Among 14 crystals of three elements, I looked for one with a band gap of 2.423 eV to within 0.300 eV, running HSE06 in PySCF on one candidate after the other. All geometries come from an earlier relaxation with LDA.

For each candidate the mean atomic mass is already available, as listed here.

| candidate | structure | mean atomic mass (u) |
|---|---|---|
| K2ICl | C2/m | 60.1 |
| In3SbP2 | P3m1 | 88.0 |
| CuSbI4 | P2/m | 115.5 |
| CsCaCl3 | cubic perovskite | 55.9 |
| CdZnS2 | P-4m2 | 60.5 |
| In2SbAs | P-4m2 | 106.6 |
| In2SbN | P-4m2 | 91.4 |
| In2SbP | P-4m2 | 95.6 |
| In4SbP3 | P-43m | 84.2 |
| ZnHg3Te4 | P-4m2 | 147.2 |
| PbClF | half-Heusler | 87.2 |
| Al3BP4 | P-43m | 27.0 |
| RbCaCl3 | cubic perovskite | 46.4 |
| GaIn3As4 | P-43m | 89.2 |

For crystals of three elements, earlier results link a higher mean atomic mass to a smaller band gap in most cases. This is used to pick the next candidate.

First up is In2SbN. Its band gap comes out at 0.000 eV. The result is below the target, so I moved to a crystal with a lower mean atomic mass, namely CdZnS2 at 60.5 u. It gives 2.369 eV. That result is within the tolerance of the target, so this is the crystal the search was after.